Tuning the density of Ga5InN6 (Cm) by share of Ga replaced by Al

Using MACE with MACE-MPA-0, I looked for the share of Ga replaced by Al at which the density of Ga5InN6 (Cm) came to 5.16 g/cm³, allowing a deviation of 0.09 g/cm³. I was limited to runs at 0, 40, 60, 80 and 100 %, so no intermediate settings were tried.

The starting point was 60 %, and the run there gave 4.91 g/cm³. The result fell short of the target, and I did not yet know which way to go, so I ran 40 % next to find out. It gave 5.34 g/cm³. I stopped once it was clear that no setting would work. 40 % and 60 % are neighbours, and their results enclosed 5.16 g/cm³, but neither came within the tolerance. A straight line through the two results crosses the target at about 48 %. The closest actual result was 5.34 g/cm³, for 40 %.